Which of 11 crystals that contain oxygen has a density of 9.09 g/cm³, within 0.10 g/cm³? The density is calculated with AM05 in VASP, one candidate at a time. The following table gives the mean atomic mass, which is known in advance for all candidates:

<table>
<tr><th>candidate</th><th>mean atomic mass (u)</th></tr>
<tr><td>Zr5TiO6 (P-6)</td><td>50.00</td></tr>
<tr><td>BaZr2SnO6 (Pmm2)</td><td>53.45</td></tr>
<tr><td>ScBiO3 (R3c)</td><td>60.39</td></tr>
<tr><td>ZrGeSn2O8 (Pmm2)</td><td>44.11</td></tr>
<tr><td>ZnAgSbO4 (I-4)</td><td>51.29</td></tr>
<tr><td>NbO2 (rutile)</td><td>41.63</td></tr>
<tr><td>Zr2TiGeO8 (I-4)</td><td>35.91</td></tr>
<tr><td>BaO2 (I4/mmm)</td><td>56.44</td></tr>
<tr><td>Zr3TiO8 (Pm-3m)</td><td>37.46</td></tr>
<tr><td>PbTiO3 (cubic perovskite)</td><td>60.61</td></tr>
<tr><td>HfCdO3 (Pnma)</td><td>67.78</td></tr>
</table>

In earlier results for crystals that contain oxygen, crystals with a higher mean atomic mass mostly show a higher density. That is the rule used here to select candidates.

1. The first candidate is Zr3TiO8, with a density of 5.96 g/cm³.
2. That is too low, so the next candidate should have a higher mean atomic mass: PbTiO3, with 60.61 u. It gives 8.37 g/cm³.
3. Drawing a straight line through the last two results gives a mean atomic mass of about 67.53 u. The closest remaining candidate is HfCdO3, at 67.78 u, which gives 9.14 g/cm³.

Here the search ends, since this is the crystal we wanted.